Which share of Zn replaced by Cd gives Zn3WN4 (Pmn2_1) a lattice parameter a of 6.6613 Å, within 0.0200 Å? Runs with PET-OMat-S in UPET 0.3.1 settle it. Calculations are limited to the settings 0, 16.7, 66.7, 83.3 and 100 %.

Starting point: 83.3 %, giving 7.0382 Å. The result is above the target, and the direction to move is not yet known. A run at 66.7 % gives 6.9862 Å. The target is still not reached after a step in the right direction, so the next run is at 16.7 %: 6.6512 Å. The result is close enough to 6.6613 Å, and the search ends here. By interpolation, the setting for exactly 6.6613 Å is about 18.2 %.

The following table gives every run described above, listed in the order of execution.

\begin{tabular}{lr}
\hline
share replaced (\%) & a (Å) \\
\hline
83.3 & 7.0382 \\
66.7 & 6.9862 \\
16.7 & 6.6512 \\
\hline
\end{tabular}